Target shear modulus among crystals of space group R3m

Among 8 crystals of space group R3m, the workflow seeks one with a shear modulus within 1.0 GPa of 47.3 GPa, calculating the shear modulus with r2SCAN+rVV10 in VASP for one candidate at a time. Earlier calculations give the mean nearest-neighbour distance of each candidate:

| candidate | mean nearest-neighbour distance (Å) |
|---|---|
| InBSbP | 2.194 |
| BP | 1.847 |
| MoTeS | 2.523 |
| MoTeSe | 2.602 |
| ReSeS | 2.432 |
| MoAsBr | 2.569 |
| HfSeS | 2.599 |
| BN | 1.445 |

For crystals of space group R3m, the shear modulus is mostly lower where the mean nearest-neighbour distance is larger, according to earlier results. The next candidate is chosen on this basis.

1. Starting with MoAsBr, the result is 32.3 GPa.
2. Since the value is too low, the next candidate is ReSeS, whose mean nearest-neighbour distance is smaller (2.432 Å). Result: 13.0 GPa.
3. ReSeS runs against the heuristic: its result lies further from the target. Other factors than mean nearest-neighbour distance matter, so the search continues. Since the value is too low, the next candidate is BP, whose mean nearest-neighbour distance is smaller (1.847 Å). Result: 47.1 GPa.

This crystal is the match, found after three runs.